### Searching crystals that contain oxygen for a chosen transverse speed of sound

This search goes through 11 crystals that contain oxygen to find one with a transverse speed of sound of 4.8 km/s, within 0.1 km/s. The transverse speed of sound is calculated with MACE-MPA-0 in MACE, one candidate at a time. The table below collects the volume per atom for all candidates, known from earlier calculations.

```
candidate	volume per atom (Å³)
Cd2SeO (P-4m2)	22.20
Lu2SiGeO7 (Cm)	13.22
AlGa3Au4O8 (P-3m1)	12.33
BPSO3 (P1)	13.31
TiSiGe2O8 (Pmmn)	9.49
Hf2GeO6 (P-3m1)	10.37
ScBO3 (R-3c)	10.31
TaAlO4 (I-4m2)	11.80
KCeTiO4 (P4/nmm)	14.51
ScAl4Ga2InO12 (P1)	11.02
ZrHfSiSnO8 (I-4m2)	12.45
```

What do earlier results for crystals that contain oxygen tell us? Mostly, a larger volume per atom goes together with a lower transverse speed of sound, and we will let this guide the choice.

1. First on the list is BPSO3, which gives a transverse speed of sound of 4.5 km/s.
2. This is too low, so a crystal with a smaller volume per atom is taken next: AlGa3Au4O8, with 12.33 Å³. It gives 2.4 km/s.
3. This time the rule of thumb did not hold: AlGa3Au4O8 took us further from the target. Clearly the volume per atom is not the only factor, so we go on. Because the result is too low, we choose TiSiGe2O8, whose volume per atom of 9.49 Å³ is smaller. Its result is 5.2 km/s.
4. Next, we draw a straight line through the last two results. It meets the target near a volume per atom of 9.90 Å³, so we take ScBO3, the closest remaining candidate at 10.31 Å³, and get 4.8 km/s.

Here we have found the crystal we wanted, after four runs.